## Finding the share of Sn replaced by Ge that gives WSnO5 (Cm) the right formation energy

To settle which share of Sn replaced by Ge yields a formation energy of -1.823 eV/atom for WSnO5 (Cm), within 0.001 eV/atom, a series of PBEsol calculations was run in the unnamed code. Because runs can only be performed at 0, 33.3, 66.7 and 100 %, the question comes down to choosing among these settings.

To begin with, a run at 66.7 % gives -1.836 eV/atom. Too low, then. With just one result there is no telling which way to turn, so the search tries 33.3 % next and obtains -1.849 eV/atom. That moved away from the target, so the search turns around and tries 100 % on the other side, obtaining -1.824 eV/atom. This is within the tolerance of the target value, so no further runs are needed.